**Setting the biaxial strain in the (001) plane to reach a chosen mean nearest-neighbour distance in AlGaPN (Pmc2_1)**

The task is to set the biaxial strain in the (001) plane so that the mean nearest-neighbour distance of AlGaPN (Pmc2_1) is 2.073 Å, give or take 0.001 Å. We use RPBE+D3 calculations in GPAW. The runs are limited to -1.5, -0.75, 0, +0.75 and +1.5 %.

We start at −1.5 %. The result is 2.046 Å. It is known that stretching a crystal usually moves its atoms apart. The current value is too low, so the next setting was −0.75 %. This run gave 2.053 Å.

We draw a straight line through the last two results. It meets the target at about +1.39 %. So we run at +1.5 %, the closest available setting, and get 2.073 Å. So the target of 2.073 Å is met within the tolerance. It took three runs.